## Choice of biaxial strain in the (001) plane for a set volume per atom of CoPd2RuSi8 (P4mm)

The question is at which biaxial strain in the (001) plane the volume per atom of CoPd2RuSi8 (P4mm) reaches 14.818 Å³, within 0.020 Å³. Calculations with PBEsol in Quantum ESPRESSO answer it. Only the settings -3, -1.5, 0, +1.5 and +3 % are available for runs.

The first run, at 0 %, gives 14.629 Å³. The value so far is too low. It is known that stretching a crystal usually gives it more volume. The next setting is chosen on the side this points to. That setting is +1.5 %. It gives 14.747 Å³. Drawing a straight line through the last two results gives about +2.4 %. The closest setting available is +3 %. It yields 14.819 Å³. This value counts as a match for the target of 14.818 Å³. The search ends here.